### Selecting from crystals that contain aluminium by bulk modulus

Among 11 crystals that contain aluminium, one with a bulk modulus of 174 GPa (tolerance 5 GPa) is sought. Each candidate is calculated separately, PET-OMAD-S in UPET. Earlier calculations give the formation energy of each candidate:

```
candidate    structure  formation energy (eV/atom)
AlGa7As6P2          Cm                      −0.344
AlGa2As3            Cc                      −0.347
AlIn2P3           Imm2                      −0.320
ScAl2Ga3N6          Cm                      −1.061
Al2GaIn3Sb6         C2                      −0.088
ScAl6GaN8           P1                      −1.377
Al2BAsP2         I-4m2                      −0.236
GaAlSb2          F-43m                      −0.119
TiAl4W            Amm2                      −0.230
Al3In3Sb5As         Pm                      −0.112
AlAgSeS            P-4                      −0.659
```

Earlier results for crystals that contain aluminium show that those with a higher formation energy mostly have a lower bulk modulus. This guides the choice of the next candidate. The first candidate is AlGa7As6P2. Its bulk modulus comes out as 67 GPa. Too low. ScAl6GaN8, whose formation energy is −1.377 eV/atom, is lower in formation energy and gives 187 GPa. Above target. Next is ScAl2Ga3N6, with a higher formation energy of −1.061 eV/atom: 176 GPa. That is within the tolerance around the target of 174 GPa, so this crystal is the answer. The search took three runs.